Among 8 crystals of three elements, the one with a minimum direct gap of 1.729 eV, within 0.100 eV, was sought by calculating one candidate after another with r2SCAN+rVV10 in the unnamed plane-wave code.

Previous calculations supply the mean nearest-neighbour distance for all candidates, listed in the table that follows.

| candidate | mean nearest-neighbour distance (Å) |
|---|---|
| ZrZnO3 (R-3) | 2.035 |
| Ca3HgO4 (P4/mmm) | 2.362 |
| TiPtS4 (C2/m) | 2.406 |
| Ca4Bi2O (I4/mmm) | 2.697 |
| ZnPb2Cl6 (I4/mmm) | 2.643 |
| Ca2PtO4 (Pbam) | 2.115 |
| CaTiO3 (R-3) | 1.957 |
| GeSn3O4 (P4mm) | 2.163 |

For crystals of three elements, previous results indicate that the minimum direct gap is mostly smaller when the mean nearest-neighbour distance is larger, and the search made use of this.

For TiPtS4, the first candidate, the calculated minimum direct gap is 0.640 eV.

As the result falls short of the target, GeSn3O4, with a smaller mean nearest-neighbour distance of 2.163 Å, is calculated next and gives 1.800 eV.

This is the crystal the search was looking for, so no further candidates were examined.